### Strain along [001] under uniaxial stress as a handle on the volume per atom of KAuO2 (Cmcm)

We look for the strain along [001] under uniaxial stress at which KAuO2 (Cmcm) has a volume per atom of 20.76 Å³, within 0.02 Å³, using PBE in VASP. Keep in mind that runs can be done only at -2, -1, 0, +1 and +2 %.

Starting at 0 %, we get 20.59 Å³. The current result is too low. We know that stretching a crystal usually gives it more volume, so we move to +1 %, and the value there is 20.68 Å³. A linear estimate from the last two runs puts the target near +1.9 %. We run at +2 %, the closest setting available, and get 20.77 Å³. That is within the tolerance, which ends the search after three runs.